For TaC (rock salt), the mean nearest-neighbour distance depends on share of Ta replaced by W. The aim is a value of 2.1969 Å, within 0.0020 Å. The calculations are done with PET-OMAD-S in UPET. The settings at which a calculation may be performed are restricted to 0, 25, 50, 75 and 100 %.

The first run is at 0 %. It gives 2.2200 Å.

An end setting was tried first, and the value was too high. The remaining settings all lie on one side of it. Next comes 50 %, which gives 2.1959 Å. The value is close enough to the target. No further runs are needed.